# Finding a match for a specified maximum zone-centre phonon frequency without LO shift among crystals of space group Pm

The goal was to identify which of 9 crystals of space group Pm has a maximum zone-centre phonon frequency without LO shift of 354.2 cm⁻¹ to within 5.0 cm⁻¹. For this purpose, the maximum zone-centre phonon frequency without LO shift was calculated with Stillinger-Weber in LAMMPS, one candidate after another. The following table gives, for each candidate, the mean nearest-neighbour distance known from earlier calculations.

```
candidate,mean nearest-neighbour distance (Å)
ZnCd3Te4,2.7252
Zn2Hg2SeS3,2.4216
Cd3HgTe3S,2.6697
Zn3Cd3Te4S2,2.5492
ZnCd3Se4,2.5400
Zn3CdTe3S,2.5371
Zn2Hg2Te3S,2.5696
Zn2Cd2TeSe3,2.5197
Zn7HgTe7Se,2.6102
```

Since earlier results for crystals of space group Pm show that a lower maximum zone-centre phonon frequency without LO shift is mostly found where the mean nearest-neighbour distance is larger, the search was directed accordingly.

1. The initial calculation, for ZnCd3Se4, gives 304.4 cm⁻¹.
2. The value falls short of the target, and we therefore selected Zn2Cd2TeSe3, whose mean nearest-neighbour distance of 2.5197 Å is smaller. Its calculation gives 306.8 cm⁻¹.
3. This is below the target, so we turned to a crystal with a smaller mean nearest-neighbour distance, namely Zn2Hg2SeS3 (2.4216 Å), which gives 433.7 cm⁻¹.

With the aim of reaching 354.2 cm⁻¹, the search was guided by a rule that, together with the values computed so far, narrows the mean nearest-neighbour distance of the wanted crystal to between 2.4216 Å and 2.5197 Å. Since no candidate left untried has a mean nearest-neighbour distance in this window, the search stops at this point. In three runs, the nearest value was 306.8 cm⁻¹, found for Zn2Cd2TeSe3.